### Locating a target value of minimum direct gap among crystals of three elements

The aim of this search is to identify, among 10 crystals of three elements, one whose minimum direct gap equals 1.3 eV to within 0.1 eV. Each candidate was calculated individually with VASP 6.6.1 at the HSE12 level. The atomic positions and cell parameters used were those obtained from a previous PBEsol relaxation.

Known values of mean atomic mass for the candidates are collected in the table below.

| candidate | structure | mean atomic mass (u) |
|---|---|---|
| Ga3AsP2 | P3m1 | 57.7 |
| Al3As2P | I-4m2 | 43.6 |
| ScCrO3 | R3c | 29.0 |
| Al3AsP2 | P3m1 | 36.3 |
| CaAgSb | Pnma | 89.9 |
| CrSbO3 | R3c | 44.4 |
| In3AsP2 | P3m1 | 80.2 |
| BaNiO3 | P6_3mc | 48.8 |
| AlInS2 | C2/c | 51.5 |
| CrBiO3 | R3c | 61.8 |

The choice of the next candidate draws on earlier results for crystals of three elements, in which a higher mean atomic mass was mostly accompanied by a smaller minimum direct gap. The calculation for CaAgSb, the first candidate, gives 1.0 eV. As the result falls short of the target, we turned to In3AsP2, whose mean atomic mass is lower (80.2 u). The calculated value is 1.3 eV. This crystal meets the requirement, and no further candidates were examined.